The aim is to identify the strain along [0001] under uniaxial stress for which Ti4NbN5 (R-3m) exhibits a uniaxial stress of -2.44 GPa within 0.50 GPa. The calculations employ PET-OMat-S as implemented in UPET 0.3.1. In the present work, only the settings -1.6, -0.8, +0.8 and +1.6 % were accessible to calculation.

The search starts at -1.6 % and returns -4.45 GPa. The current value is too low. As more stretching needs more tensile stress, the appropriate next setting is -0.8 %, for which the calculation returned -2.20 GPa. With this result inside the tolerance, the search is complete after two runs in total.